Tuning the volume per atom of In2CdSnSb4 (Cm) by biaxial strain in the (001) plane

This section asks which biaxial strain in the (001) plane gives In2CdSnSb4 (Cm) a volume per atom of 35.4 Å³, within 0.1 Å³, and answers it with PBEsol calculations in CP2K. Calculations can be done at -0.75, 0, +0.75 and +1.5 % and at no other setting.

At 0 %, the first run gives 35.7 Å³. It is known that stretching a crystal usually gives it more volume. With the current value too high, the search continues at -0.75 %, which yields 35.5 Å³. This is within the tolerance, and the search ends.